**Picking one of the crystals that contain yttrium by its effective hole mass**

Which of these 14 crystals that contain yttrium has an effective hole mass of 1.2 mₑ, within 0.1 mₑ? To find out, I calculate the effective hole mass for one candidate at a time with r2SCAN in VASP. From earlier calculations, the band gap of each candidate is already known. Here they are:

| candidate | structure | band gap (eV) |
|---|---|---|
| YSc2AlN4 | P4/mmm | 0.60 |
| Y2Si2O7 | Fd-3m | 5.55 |
| NaLiY2Te4 | Cm | 1.19 |
| YGaO3 | P6_3/mmc | 3.22 |
| YNbSi2O8 | I-4m2 | 3.09 |
| Ba2YScSe5 | Cmc2_1 | 1.91 |
| Y3Sc2InN6 | P3m1 | 0.86 |
| YScN2 | P4/mmm | 0.44 |
| La2YAlO6 | R-3 | 4.84 |
| Lu2YAlO6 | R-3 | 4.58 |
| YScAlN3 | P3m1 | 0.73 |
| Y2Sc2GaN5 | R3m | 0.80 |
| Y2Sc4AlGaN8 | P1 | 0.96 |
| YBiO3 | P3m1 | 2.95 |

In earlier results for crystals that contain yttrium, the ones with a larger band gap were mostly also the ones with a larger effective hole mass, and that guided the order of the search.

Starting with Y2Sc2GaN5, the result was 0.6 mₑ.

That is too low, so the next candidate has a larger band gap: Ba2YScSe5, with 1.91 eV. It gave 0.5 mₑ.

The result for Ba2YScSe5 did not follow the rule of thumb and moved away from the target. The band gap is clearly not the only thing that matters, so I kept going. Since the result is below the target, I moved to a larger band gap and took YGaO3 (3.22 eV), which gave 1.2 mₑ.

That matches the target of 1.2 mₑ within the tolerance, so this is the crystal I was looking for. It took three runs to find it.